To find the biaxial strain in the plane normal to [111] giving NaF (rock salt) a shortest interatomic distance of 2.332 Å (tolerance 0.002 Å), a series of PBEsol calculations was carried out in the unnamed code. Results can only be obtained for -2.5, -2.08, -1.67, -0.83, 0, +0.42, +1.67, +2.08 and +2.5 %.

At 0 %, the first calculation gives 2.315 Å.

At this stage the result is too low. It is known that stretching a crystal usually moves its atoms apart, so the search moved to +0.42 %, which gave 2.319 Å.

A straight line through the last two runs reaches the target at about +1.78 %. The nearest available setting is +1.67 %, which gives 2.331 Å.

This lies within the tolerance, so the search ends here.